We determine the pressure at which the entropy at 298 K of MoP (WC type) reaches 20.08 J/(K·mol of atoms) within 0.05 J/(K·mol of atoms), using PBEsol calculations in VASP. Calculations are available only at the following settings: 0, 2, 4, 6 and 8 GPa.

The search starts at 6 GPa, giving 19.76 J/(K·mol of atoms).

Too low. To determine the trend, a second run is made at 2 GPa, yielding 20.23 J/(K·mol of atoms).

Taking the last two results as linear gives about 3.3 GPa for the target. The nearest available setting is 4 GPa, with 19.99 J/(K·mol of atoms).

The search terminates with no qualifying setting. Between the neighbouring settings 2 GPa and 4 GPa the result crosses the target of 20.08 J/(K·mol of atoms), but both values miss it by more than the tolerance. 4 GPa comes closest with 19.99 J/(K·mol of atoms), and linear interpolation locates the target at roughly 3.3 GPa.